Goal: a volume per atom of 10.67 Å³, within 0.09 Å³. Candidates: 8 crystals of space group Imma that contain oxygen. Method: PBE+U in VASP 6.6.1, one candidate per run.

For every candidate, we already know the mean atomic mass:

| candidate | mean atomic mass (u) |
|---|---|
| V2Pb2O7 | 57.1 |
| GaFeNiO4 | 35.5 |
| MnCu2O4 | 35.1 |
| LiMnIrO4 | 45.4 |
| Ba2CrAlO5 | 48.2 |
| LiMnRhO4 | 32.7 |
| Y2MnSbO7 | 42.4 |
| LiMnCoO4 | 26.4 |

In crystals of space group Imma that contain oxygen, mean atomic mass and volume per atom mostly rise together: a higher mean atomic mass goes with a larger volume per atom. Earlier results show this, and we use it here.

1. For LiMnIrO4, the first candidate, the volume per atom is 11.42 Å³.
2. This is too high. So the next crystal should have a lower mean atomic mass. We take Y2MnSbO7, with mean atomic mass 42.4 u. It gives 12.51 Å³.
3. Y2MnSbO7 breaks the rule of thumb. Its result moved away from the target. Clearly mean atomic mass is not the only factor. We go on. Since the result is too high, we choose a crystal with a lower mean atomic mass. This is LiMnRhO4, at 32.7 u. Its result is 10.72 Å³.

This crystal meets the target of 10.67 Å³. The search ends after three runs.